The question is which pressure brings the band gap of BaZrO3 (cubic perovskite) to 3.24 eV, within 0.01 eV. Calculations with PBE in Elk 10.4.9 answer it. The available settings are limited to 0, 3, 6 and 9 GPa.

The first run, at 0 GPa, gives 3.16 eV. The first run used the setting at one end of the range, and its value came out too low. That leaves only the settings on one side, so 3 GPa is tried next. It gives 3.20 eV.

The last two runs, joined by a straight line, put the target near 6.0 GPa. The run at 6 GPa, the closest setting available, gives 3.24 eV. This is within tolerance. The search ends.